Which thickness of a film with (001) faces gives SiO2 (rutile) an electron affinity of 3.74 eV within 0.02 eV? Calculations with HSE06@PBE in GPAW 26.7.0 answer this. Before these calculations, the structures were relaxed with PBE. Only 4, 8.1, 12.1 and 16.2 Å can be used as settings for the runs.

We start at 8.1 Å and obtain 3.87 eV.

The value is above the target. To see the direction of change, the next run is at 16.2 Å, which gives 3.73 eV.

This meets the target within the tolerance, which ends the search.